Here the goal is a volume per atom of 10.77 Å³ for Si2GeSn3N8 (Cm), to within 0.02 Å³, by adjusting the pressure. I did the calculations with PBEsol in the unnamed plane-wave code. Keep in mind that I can only compute at 0, 2.5, 5 and 10 GPa.

At 0 GPa the first calculation gives 11.00 Å³.

The result so far is too high, and pressure lowers the volume per atom. That points to 2.5 GPa, and the run there gave 10.88 Å³.

From a linear estimate on the last two runs, the target should be at about 4.8 GPa. I went with 5 GPa, the nearest option, and it gives 10.76 Å³.

Since this is within the tolerance, I ended the search here.

The table below lists all of these runs in the order I ran them.

```
pressure (GPa)	volume per atom (Å³)
0	11.00
2.5	10.88
5	10.76
```